**Picking a crystal with a set effective electron mass from crystals of four elements**

Here the task is to pick, out of 13 crystals of four elements, one whose effective electron mass is 0.52 mₑ, within 0.04 mₑ. Each candidate is run separately with PBEsol in VASP.

For each candidate, the minimum direct gap is available from earlier calculations:

<table>
<tr><th>candidate</th><th>structure</th><th>minimum direct gap (eV)</th></tr>
<tr><td>ScAl2InO6</td><td>I-42m</td><td>1.7</td></tr>
<tr><td>HfSiGe2O8</td><td>C2</td><td>4.3</td></tr>
<tr><td>Sc2AlInSe6</td><td>R3</td><td>0.8</td></tr>
<tr><td>GaInGeO4</td><td>R3m</td><td>1.7</td></tr>
<tr><td>ScAl3B2N6</td><td>P1</td><td>2.6</td></tr>
<tr><td>GaAuSiSe4</td><td>I-4</td><td>1.1</td></tr>
<tr><td>LiNbZnO4</td><td>P4_122</td><td>3.0</td></tr>
<tr><td>ZrHfPb2O6</td><td>Pmm2</td><td>2.4</td></tr>
<tr><td>LaCuSO</td><td>P4/nmm</td><td>1.6</td></tr>
<tr><td>Sc3Al2GaN6</td><td>Amm2</td><td>1.7</td></tr>
<tr><td>Mg3Zn5Se4S4</td><td>Pm</td><td>1.8</td></tr>
<tr><td>LuTaSi2O8</td><td>I-4m2</td><td>3.8</td></tr>
<tr><td>Ba3Ti2SnO9</td><td>Cmm2</td><td>2.5</td></tr>
</table>

Among crystals of four elements, a larger minimum direct gap mostly goes with a larger effective electron mass, at least in earlier results. That is a useful guide here.

I began with LuTaSi2O8 and got an effective electron mass of 1.75 mₑ. That is too high, so a crystal with a smaller minimum direct gap comes next: Sc2AlInSe6, whose minimum direct gap is 0.8 eV. It gives 0.55 mₑ. It falls within the tolerance, so the crystal has been found.